The task was to determine at which isotropic strain CdI2 (CdI2 type) has a volume per atom of 34.5 Å³ to within 0.2 Å³. I answered it with PBE+D3(BJ) runs in the unnamed plane-wave code. The available settings are limited to -3, -2.5, -1.5, -0.5, 0, +0.5, +1, +1.5, +2.5 and +3 %, and I have no runs at any other value.

I started at 0 % and obtained 35.4 Å³.

So far the result is too high. It is known that a stretched lattice has more volume per atom. On that basis I continued with -3 %, which gave 32.4 Å³.

From a straight line through the last two runs I expected the target near -0.90 %. The run at -0.5 %, the nearest setting, gave 34.9 Å³.

The results at -3 % and -0.5 % enclose the target. A run at -1.5 % gave 33.9 Å³.

This search stops without a setting that meets the tolerance. The target of 34.5 Å³ falls between the results of the adjacent settings -1.5 % and -0.5 %, and neither is close enough. The best available is -0.5 %, which gave 34.9 Å³. A linear estimate between them places the target at about -0.90 %.